At which share of V replaced by Ta does the mean nearest-neighbour distance of TiV3O8 (P2/m) reach 1.971 Å, within 0.001 Å? Calculations with PET-OMat-S in UPET answer this. The possible settings are 0, 33.3, 66.7 and 100 %. Values between them were not calculated.

At 0 %, the first result is 1.926 Å.

A result that is too low at an extreme setting leaves settings on one side only. The search therefore continued with 33.3 %. This run gave 1.971 Å.

This is close enough to the target. The search took two runs in all.